The aim is to determine the share of Cd replaced by Zn for which CdO (rock salt) attains a bulk modulus of 145 GPa, within a tolerance of 3 GPa. The calculations are carried out in MACE with MACE-MPA-0. Calculations are available only at the following settings: 0, 25, 50, 75 and 100 %.

The first run, at 100 %, gives 183 GPa. At the extreme setting used first, the value was too high. This leaves only the settings on one side to be tried. The run at 50 % gives 146 GPa. This lies within the tolerance around the target of 145 GPa, and the search ends after two runs.